### Finding the biaxial strain in the (010) plane that gives I2O5 (P2_1/c) a chosen in-plane stress

In this search, the setting that changes is the biaxial strain in the (010) plane, and the goal is an in-plane stress of 1.3 GPa for I2O5 (P2_1/c), within 0.2 GPa. All runs use PBEsol in the unnamed plane-wave code. The calculations can only be carried out at a fixed set of settings, namely -3, -1.5, +1.5 and +3 %.

The first run, at -1.5 %, gives -0.9 GPa. The value so far is too low. Since more stretching needs more tensile stress, the next setting to try is +1.5 %, on the side this points to. It gives 0.8 GPa. A straight line through the last two runs reaches the target at about +2.4 %. The nearest available setting is +3 %, which gives 1.4 GPa. The value now falls within the accepted range around the target, so the search is complete after three runs.